# Screening of crystals of space group P2/m that contain sulfur for lattice parameter b

For 15 crystals of space group P2/m that contain sulfur, the question is which one reaches a lattice parameter b of 3.7691 Å within 0.0200 Å. One candidate after another is calculated with rVV10, using the unnamed code.

Known values of the mean atomic mass for all candidates appear in the table below.

```
candidate,mean atomic mass (u)
GeSeS,61.22
TiPdS4,47.09
MoSnS4,57.15
HfSnS4,70.91
BiSbSe2S,104.15
ZrPt3Se4S4,93.38
VSnS4,49.65
TiPt3Se4S4,89.77
TiPtSe2S2,77.50
ZrMoS4,52.57
ZrSeS,67.42
Sb4Te4SeS,110.85
Pt3PbSe4S4,103.05
TiSnS4,49.14
CrPtS4,62.55
```

Guided by earlier results for crystals of space group P2/m that contain sulfur, in which a higher mean atomic mass mostly came with a larger lattice parameter b, the search picks its candidates accordingly.

As a starting point, CrPtS4 is calculated, giving a lattice parameter b of 3.5494 Å. Because the last result is too low, TiPt3Se4S4 is chosen next for its higher mean atomic mass, 89.77 u. It yields 3.6573 Å. This is too low, so a crystal with a higher mean atomic mass comes next: Pt3PbSe4S4, whose mean atomic mass is 103.05 u. It gives 3.7687 Å. That crystal meets the target of 3.7691 Å, and the search stops here.